## Exercise: setting the strain normal to the plane of VOF3 (Pnc2) by changing the biaxial strain in the (100) plane

Using PBE+D3(BJ) in VASP, we search for the biaxial strain in the (100) plane at which the strain normal to the plane of VOF3 (Pnc2) equals 0.11 % within 0.02 %. Keep in mind that runs exist for -1.5, -0.75, +0.75 and +1.5 % only.

We start at -1.5 % and get 0.25 %. At this point the result is too high, and a crystal that is stretched in a plane usually gets thinner across it. The search therefore continues with -0.75 %, which yields 0.12 %. This is within the tolerance, so the search ends here.